# Searching among crystals that contain lanthanum for a given maximum zone-centre phonon frequency without LO shift

One at a time, candidates from 11 crystals that contain lanthanum are calculated with PBE in the unnamed code, until one shows a maximum zone-centre phonon frequency without LO shift of 108.52 cm⁻¹ within 20.00 cm⁻¹. Earlier calculations give the bulk modulus of each candidate, as listed below.

```
candidate   structure  bulk modulus (GPa)
CaLaTa2O6       Fm-3m              189.81
La3In      Cu3Au type               37.53
LaInCu2O4        C2/m              104.53
NaLaTi2O6      P4/mmm              178.17
LaZnNiSi         Cmmm               90.21
La2Si2O7        Fd-3m              191.11
La4Se3N2         Pnnm               55.87
CaLaAl2O6       Fm-3m              175.39
La2YAl3O9      P4/mmm              194.21
LaTi2CuO6      P4/mmm              184.52
BaLaCu2O6      P4/mmm              142.54
```

Earlier results for crystals that contain lanthanum show that those with a higher bulk modulus mostly have a higher maximum zone-centre phonon frequency without LO shift. This guides the choice of the next candidate.

Starting with CaLaTa2O6, the maximum zone-centre phonon frequency without LO shift comes out at 748.50 cm⁻¹.

Too high, so La4Se3N2 is tried next, with a lower bulk modulus of 55.87 GPa. Its result is 492.36 cm⁻¹.

Since the value is too high, the search turns to a lower bulk modulus, choosing La3In (37.53 GPa). It gives 101.41 cm⁻¹.

With this result the target is met, and the search among the crystals is complete.